**Finding the strain along [010] under uniaxial stress that gives Ge3Cl8 (P2_1/c) the wanted minimum direct gap**

The target was a minimum direct gap of 2.48 eV for Ge3Cl8 (P2_1/c), with a tolerance of 0.01 eV, and the setting to find was the strain along [010] under uniaxial stress. All runs used HSE06@PBE in GPAW. The crystal structures had been relaxed with rev-vdW-DF2 before these calculations. The calculations could only be run at -1.6, -0.8, 0, +0.8 and +1.6 %.

Starting at +1.6 %, I got 2.42 eV.

The result from the first run, made at an end setting, was too low. Because no setting existed past that end, the search could only continue in one direction, and +0.8 % gave 2.44 eV.

From a linear estimate based on the last two runs, the target lay at about -0.80 %. I used -0.8 %, the nearest setting available, and got 2.48 eV.

The result was within the tolerance, which ended the search after three runs.